### Setting the volume per atom of KCdSb (P4/nmm) by adjustment of the strain along [110] under uniaxial stress

For KCdSb (P4/nmm), the aim is a volume per atom of 32.02 Å³, within 0.02 Å³, and the quantity to be varied is the strain along [110] under uniaxial stress. The calculations were carried out at the r2SCAN+SOC level in the unnamed plane-wave code. Calculations are, however, available only at -1.5, -0.75, 0, +0.75 and +1.5 %, so the answer must be drawn from these settings alone.

A first calculation at 0 % produces 32.24 Å³. It is known that stretching a crystal usually gives it more volume. As the result obtained so far is too high, the search moves accordingly to -1.5 %, where the value is 32.03 Å³. As this is within the tolerance of the target, the search is complete, having required two runs in all.